Tuning the band gap of GaN (wurtzite) by changing the shear strain between [1-100] and [0001]

Suppose we need the band gap of GaN (wurtzite) to be 3.060 eV, to within 0.006 eV. At which shear strain between [1-100] and [0001] does that happen? Calculations with mBJ in VASP 6.6.1 can tell us. Before these calculations, the crystal structures had been relaxed with PBEsol. You cannot pick any value you like here. Runs are possible at 0, +1.5, +3 and +4.5 %, and at no other settings.

As a first run, we take 0 %. This gives 3.129 eV. With the first run at the end of the range and its value too high, the settings on one side are all that is left. The run with +1.5 % gives 3.100 eV. Using a straight line through the two latest results, the estimate is about +3.6 %. The closest setting we can use is +3 %, and it yields 3.057 eV. Since this lies within the tolerance, no further runs are needed.

Below, each run from the steps above appears once, in the same order as in the text.

```
strain (%)	band gap (eV)
0	3.129
1.5	3.100
3	3.057
```